Take 9 crystals that contain tin. We look for a band gap of 1.300 eV, with a tolerance of 0.200 eV. We calculate one crystal after another with mBJ in VASP. The structures were relaxed beforehand. That was done with r2SCAN.

The mean atomic mass is available for all candidates. Here are the values:

| candidate | mean atomic mass (u) |
|---|---|
| Si2Ge9Sn (Cm) | 69.05 |
| Mg2GeSnO6 (R3) | 33.59 |
| NbSn2BiO6 (Amm2) | 63.53 |
| Sn4Te3S (Pm-3m) | 111.21 |
| HgSnH2O4 (Pmc2_1) | 48.16 |
| Zn2SiSnO6 (R3) | 37.35 |
| Sn4TeSe3 (Cmmm) | 104.92 |
| Zn2GeSn2O8 (C2/m) | 43.75 |
| ZrSnPb2S6 (Cm) | 81.67 |

Among crystals that contain tin, earlier results link the two properties. A higher mean atomic mass mostly comes with a smaller band gap. That guides the next choice. We calculate NbSn2BiO6 first and get 3.173 eV. The value is above the target. Next comes a crystal with a higher mean atomic mass: Sn4TeSe3, at 104.92 u. Its result is 0.000 eV. Draw a straight line through the last two results. It puts the target at a mean atomic mass of about 87.96 u. Of the crystals left, ZrSnPb2S6 comes nearest, at 81.67 u. It gives 1.720 eV. Look at the window first. By our rule and the results, the mean atomic mass we want sits between 81.67 u and 104.92 u. Now look at what is left to try. Nothing untried lands between those two values. The nearest result came from ZrSnPb2S6, with 1.720 eV.